# A crystal with a set bulk modulus, sought among crystals that contain bismuth

Among 10 crystals that contain bismuth, one with a bulk modulus of 54 GPa, within 4 GPa, is to be found. Candidates are calculated one at a time with r2SCAN in VASP.

Known mean nearest-neighbour distance of the candidates, from previous calculations:

| candidate | structure | mean nearest-neighbour distance (Å) |
|---|---|---|
| SrCd2Bi2 | P-3m1 | 3.07 |
| YNiBi | half-Heusler | 2.80 |
| KMgBi | P4/nmm | 3.22 |
| NaLaBiI | P4/mmm | 3.28 |
| AgBiO2 | R-3m | 2.14 |
| LaY2BiSe4 | P4/mmm | 2.99 |
| LuBi2ClO4 | P4/mmm | 2.38 |
| GaBiO3 | cubic perovskite | 2.09 |
| Be6BiAsP2 | Fmm2 | 2.27 |
| MgBi2O6 | P4_2/mnm | 2.09 |

Previous results for crystals that contain bismuth indicate that a larger mean nearest-neighbour distance mostly comes with a lower bulk modulus. Candidates were chosen with this in mind.

A first calculation, for KMgBi, gives 22 GPa.

The value lies below the target. A smaller mean nearest-neighbour distance is therefore sought, and LaY2BiSe4, at 2.99 Å, gives 70 GPa.

From a straight line through the two latest results, a mean nearest-neighbour distance of about 3.07 Å is expected to meet the target. SrCd2Bi2, with 3.07 Å, is nearest among the remaining ones. Result: 37 GPa.

The search is closed with no result. The results and the guiding rule place the mean nearest-neighbour distance of the wanted crystal between 2.99 Å and 3.07 Å. None of the candidates not yet tried has a mean nearest-neighbour distance in that range. The closest was LaY2BiSe4, with 70 GPa.